Calculations with LDA in SIESTA were run on one candidate at a time to find which of 10 crystals that contain selenium had a maximum zone-centre phonon frequency without LO shift of 384.65 cm⁻¹, within 7.00 cm⁻¹.

For each candidate, mean nearest-neighbour distance was available from earlier calculations and is shown here.

```
candidate  structure  mean nearest-neighbour distance (Å)
BiSbTe2Se        R3m                                3.015
TiNb2Se6         R-3                                2.555
MoTeSe           R3m                                2.594
Al2TeSe          R3m                                2.538
Sc2SeS2        P-3m1                                2.425
NaTaSe3          R3c                                2.504
BaSe2         I4/mmm                                2.735
InSe             R3m                                2.643
GeTeSe          P3m1                                2.696
BiSbSe3          R3m                                2.870
```

Earlier results for crystals that contain selenium showed that those with a larger mean nearest-neighbour distance mostly had a lower maximum zone-centre phonon frequency without LO shift. This guided the choice of candidates. For the first candidate, BiSbTe2Se, the calculated maximum zone-centre phonon frequency without LO shift was 172.36 cm⁻¹. Since the last result fell short of the target, MoTeSe was tried next, as its mean nearest-neighbour distance of 2.594 Å was smaller. It gave 322.89 cm⁻¹. To bring the value up toward the target, NaTaSe3 was taken next for its smaller mean nearest-neighbour distance of 2.504 Å. The result was 287.05 cm⁻¹. The result for NaTaSe3 moved away from the target, against the rule of thumb, so mean nearest-neighbour distance was not all that counted. The search continued. Being too low, the value called for a crystal with a smaller mean nearest-neighbour distance. Sc2SeS2, at 2.425 Å, was chosen and gave 380.58 cm⁻¹. Its result lay close enough to the target of 384.65 cm⁻¹, so this was the crystal that was looked for.